Target: a lattice parameter a of 12.64 Å for Co3RuSi8 (C2/m), within 0.02 Å. Calculations with PBE in CP2K search over pressure. Available settings for runs: 0, 5, 10 and 20 GPa, and none in between.

Run one: 0 GPa, with 12.77 Å. The value so far is too high. Since pressure usually shortens the lattice parameters, the next run uses 5 GPa, which gives 12.65 Å. That meets the target of 12.64 Å within tolerance. The search stops here, after two runs.